**Search over biaxial strain in the (001) plane for a target volume per atom of Ag2GePbTe4 (Ama2)**

The target is a volume per atom of 31.219 Å³ for Ag2GePbTe4 (Ama2), with a tolerance of 0.040 Å³. The setting varied is biaxial strain in the (001) plane, and each point is calculated with r2SCAN in VASP. The accessible settings are limited to -2.4, -1.6, -0.8 and 0 %.

The first run, at 0 %, gives 31.736 Å³.

The current value is too high. It is known that stretching a crystal usually gives it more volume. Accordingly, -1.6 % comes next and yields 31.221 Å³.

The tolerance is met, and the search concludes.